The aim was to find which of 14 crystals of four elements has a longitudinal speed of sound of 6.57 km/s, within 0.10 km/s. Candidates were calculated one after another using SevenNet-0+D3(BJ) in SevenNet. Earlier calculations provide the mean nearest-neighbour distance for every candidate. These values are given in the following table.

\begin{tabular}{lr}
\hline
candidate & mean nearest-neighbour distance (Å) \\
\hline
Li3PSeS3 (Cm) & 2.20 \\
Rb3KNi2O4 (Amm2) & 2.16 \\
MgCdGe2As4 (I-4) & 2.49 \\
Cd2HgSeS2 (Imm2) & 2.57 \\
Ca2HfSnO6 (C2/m) & 2.12 \\
Y4Zr3HfO14 (R-3m) & 2.14 \\
Ba2TaAsO6 (Fm-3m) & 2.21 \\
InCdBiTe (R3m) & 2.85 \\
Ba2AgSbO6 (I4/m) & 2.17 \\
NbAlPb2O6 (Pmm2) & 2.03 \\
SrLi3GaTe4 (P-43m) & 2.76 \\
Ba2NbAlO6 (Fm-3m) & 2.15 \\
KScSn2O6 (Amm2) & 2.10 \\
ZrHfGe2O8 (C222) & 1.94 \\
\hline
\end{tabular}

In earlier results for crystals of four elements, crystals whose mean nearest-neighbour distance is larger mostly have a lower longitudinal speed of sound. We rely on this trend when selecting candidates.

For the first candidate, InCdBiTe, the longitudinal speed of sound came out as 2.81 km/s.

With the result below the target, we turned to Y4Zr3HfO14, whose mean nearest-neighbour distance of 2.14 Å is smaller. It yielded 6.93 km/s.

From the last two results, a linear estimate puts the target at a mean nearest-neighbour distance of roughly 2.20 Å. Among those left, Li3PSeS3 is nearest with 2.20 Å. It yielded 3.87 km/s.

Drawing a straight line through the last two results gives a mean nearest-neighbour distance of about 2.15 Å for the target. We chose Ba2NbAlO6, at 2.15 Å, and obtained 6.58 km/s.

It is therefore the crystal that was looked for. The search required four runs.